## Matching a wanted band gap within crystals of space group P-4m2

Which of 14 crystals of space group P-4m2 has a band gap of 2.629 eV, within 0.100 eV? The band gap is calculated for one candidate at a time with HSE06@PBE in GPAW 26.7.0. The crystal structures used here were relaxed beforehand with PBE. Each candidate's mean atomic mass is already known. The table below lists these values.

| candidate | mean atomic mass (u) |
|---|---|
| Al2BiSb | 96.18 |
| Si2GeSn | 61.88 |
| Mg3CdO4 | 31.17 |
| Ba2Hf2H3N3 | 67.67 |
| Zn3CdO4 | 46.57 |
| Si5Ge6Sn | 57.91 |
| Al3Sb2As | 66.56 |
| Zr3HfO8 | 48.35 |
| Al2SbP | 51.67 |
| GaAlN2 | 31.18 |
| Ba2Hf2N3Cl3 | 78.00 |
| Zr3HfSe8 | 90.33 |
| SiGe3 | 61.49 |
| CaZn5O6 | 38.58 |

Among crystals of space group P-4m2, a higher mean atomic mass has mostly gone with a smaller band gap in earlier results. This trend guides the choice of candidates.

The first candidate is Si5Ge6Sn, with a calculated band gap of 0.831 eV.

The last result falls short of the target, so GaAlN2 is calculated next, with a lower mean atomic mass of 31.18 u. It gives 3.945 eV.

The last two results, joined by a straight line, meet the target at a mean atomic mass of about 42.48 u. Of the remaining crystals, CaZn5O6 (38.58 u) is closest. It gives 2.659 eV.

This value matches 2.629 eV within the tolerance, so this crystal is the one that was looked for.